The aim is to find, among 15 crystals of three elements, one with a Debye temperature of 294 K within 20 K. Candidates are calculated one after the other with PBEsol in the unnamed plane-wave code.

Earlier calculations give the volume per atom for every candidate, as shown in the following table.

| candidate | structure | volume per atom (Å³) |
|---|---|---|
| B4AsP3 | Cm | 12.0 |
| KLiO | I4/mmm | 19.4 |
| Ba2Cu3O5 | Cmmm | 14.6 |
| Mg4Bi2O | I4/mmm | 20.2 |
| Ti3MoSi2 | Fmm2 | 14.8 |
| HfWSi | Ima2 | 16.0 |
| Ta5NbC3 | P31m | 13.6 |
| HfSiS4 | I4_1/amd | 20.5 |
| HfTiN2 | P4/mmm | 10.5 |
| TiAl2Rh | P3m1 | 15.2 |
| Hf2TiO6 | C222 | 22.7 |
| Ga3AsP2 | Imm2 | 20.9 |
| LiLaSi | P6_3/mmc | 22.4 |
| SrZn2O3 | Immm | 12.2 |
| YSc3Cu4 | Im-3m | 17.4 |

Among crystals of three elements, a larger volume per atom has mostly gone with a lower Debye temperature in earlier results, and the search uses this as a guide. Starting with Ba2Cu3O5, the result is 375 K. This lies above the target. With its larger volume per atom of 16.0 Å³, HfWSi is calculated next and gives 381 K. Contrary to the rule of thumb, HfWSi lies further from the target. The volume per atom alone does not decide the result, and the search goes on. Being above the target, this calls for a larger volume per atom. YSc3Cu4, at 17.4 Å³, gives 345 K. Joining the last two results by a straight line gives about 19.4 Å³ as the volume per atom for the target. KLiO, with 19.4 Å³, is nearest among those left and gives 296 K. This crystal satisfies the tolerance and is the one looked for, and the search concludes after four runs.